The ionisation energy of films that contain aluminium and the search for a target value

Which of 13 films that contain aluminium has an ionisation energy of 5.76 eV, within 0.08 eV? The ionisation energy is calculated with WC in GPAW, one candidate at a time. Before these calculations, the structures were relaxed using PBE.

Known band gaps of the candidates, from earlier calculations:

```
candidate          crystal structure                    film  band gap (eV)
AlGaPN(11-20)                    R3m                   5.3 Å          0.623
AlGaO3(100)                     C2/m                  11.8 Å          2.848
NbAlO4(001)                     C2/m                  18.7 Å          2.986
TaAlO4(001)                     C2/m                  12.4 Å          3.822
AlGa2P2N(100)                   Imm2                   7.3 Å          0.417
LiAlO2(001)                 P4_12_12                   4.7 Å          3.520
Al6As5P(10-10)                  P31m                   6.0 Å          1.034
AlBPN(11-20)                    P3m1                   9.5 Å          1.582
Al3AsP2(010)                    Imm2                  11.8 Å          1.008
Al2InSb2As(11-20)               P3m1                   6.6 Å          0.249
Al2Ga3N5(110)                      –  8 Å, Al at the surface          1.453
Al3SbAs2(11-20)                 P3m1                   8.3 Å          0.932
AlGaInP3(11-20)                 P3m1                   4.0 Å          2.011
```

Guide: for films that contain aluminium, earlier results show a higher ionisation energy mostly where the band gap is larger.

The first candidate is Al3SbAs2(11-20), with an ionisation energy of 5.01 eV.

The result is too low. AlGaInP3(11-20), with the larger band gap of 2.011 eV, follows and gives 5.75 eV.

This crystal is therefore the answer, found after two runs.